**A crystal with the wanted mean nearest-neighbour distance among crystals that contain magnesium**

Goal: find which of 12 crystals that contain magnesium has a mean nearest-neighbour distance of 2.74 Å, within 0.04 Å. Candidates are calculated one at a time with r2SCAN+D3(BJ)-ATM in the unnamed plane-wave code. The mean atomic mass of each candidate is already known:

| candidate | structure | mean atomic mass (u) |
|---|---|---|
| MgSiP2 | I-42d | 29 |
| MgZn3Sn2O8 | R-3m | 42 |
| CaMg2ZnCd2O6 | Cm | 40 |
| MgTiPt2 | P4/mmm | 116 |
| MgCO3 | R-3c | 17 |
| MgCdSi2P4 | I-4 | 40 |
| MgCdTe2 | I-42d | 98 |
| Mg2Zn2CdSe5 | Imm2 | 69 |
| Li2MgZrO4 | I-4m2 | 24 |
| MgZn3S4 | P3m1 | 44 |
| MgZn3Cd2O6 | Cm | 45 |
| Mg3ZnSiSnO8 | R3m | 30 |

For crystals that contain magnesium, earlier results link a higher mean atomic mass mostly to a larger mean nearest-neighbour distance. The next candidate is chosen accordingly.

The first calculation, for MgSiP2, gives 2.32 Å. This is too low, so next is a crystal with a higher mean atomic mass: Mg2Zn2CdSe5, with 69 u. It gives 2.52 Å. Linear estimate from the last two results: mean atomic mass about 113 u. Nearest remaining: MgTiPt2, with 116 u, giving 2.74 Å. The target of 2.74 Å is met, and the search ends with this crystal.